Calculations with LDA in CP2K show at which biaxial strain in the (001) plane the maximum zone-centre phonon frequency without LO shift of HgTe (zinc blende) comes to 127 cm⁻¹, within 1 cm⁻¹. The calculations can be done at -4.5, -3, -1.5 and 0 % only.

The first run, at 0 %, gives 119 cm⁻¹. The search started from an extreme setting. That run gave a value that was too low. All remaining settings therefore lie on one side. The next choice was -1.5 %, which gave 124 cm⁻¹.

A straight line through the last two runs reaches the target at about -2.4 %. The nearest available setting is -3 %. It gives 129 cm⁻¹. No setting meets the target of 127 cm⁻¹. It falls between the results for -3 % and -1.5 %, which are neighbours. Both miss the tolerance. -3 % comes closest, at 129 cm⁻¹. Linear interpolation places the target near -2.4 %.

The following table gives every run, in the order of calculation.

<table>
<tr><th>strain (%)</th><th>max. phonon at Γ, no LO shift (cm⁻¹)</th></tr>
<tr><td>0</td><td>119</td></tr>
<tr><td>-1.5</td><td>124</td></tr>
<tr><td>-3</td><td>129</td></tr>
</table>